Which of 10 crystals that contain lead has a band gap of 2.84 eV, within a tolerance of 0.09 eV? To answer this, the band gap of individual candidates is calculated in turn with rev-vdW-DF2 in VASP 6.6.1. The calculations were performed on crystal structures that had first been relaxed with PBEsol. The following table lists the known mean atomic mass of each candidate.

| candidate | mean atomic mass (u) |
|---|---|
| Ge5Pb3 (Pm) | 123 |
| Cs2Pb2IBr2Cl3 (Pmm2) | 107 |
| ZnPbS2 (R3m) | 84 |
| ScTaPb2O6 (Amm2) | 74 |
| HfTiPb2O6 (Pmm2) | 74 |
| Pb2TeSe (P4/mmm) | 155 |
| CsRbPb2IBr2Cl3 (Pmm2) | 103 |
| LaGaPb (P6_3/mmc) | 139 |
| Rb2Pb2IBr2Cl3 (Pmm2) | 98 |
| Pb2TeS (P4/mmm) | 144 |

As earlier results for crystals that contain lead show, those with a higher mean atomic mass mostly have a smaller band gap, and this relationship informs the order in which candidates are examined.

1. As the first candidate, Rb2Pb2IBr2Cl3 is calculated, yielding a band gap of 1.70 eV.
2. Since the result falls short of the target, the next candidate is chosen with a lower mean atomic mass. This is ScTaPb2O6, with a mean atomic mass of 74 u, and its calculation yields 2.85 eV.

As this value is within the tolerance of the target, the search is concluded, and this crystal is the one sought.